At which pressure does the lattice parameter a of BaMoO4 (I4_1/a) come to 5.4518 Å, within 0.0070 Å? This is determined here with LDA calculations carried out in GPAW. It should be kept in mind that the runs are restricted to the settings 0, 3, 6 and 12 GPa.

The search begins at 0 GPa, where the result is 5.5078 Å.

Pressure usually shortens the lattice parameters, as is known from physics. With the current value too high, this fixes the side on which the next setting lies, and 3 GPa was therefore run. Its result was 5.4562 Å. This result lies close enough to the target, so no further runs are needed.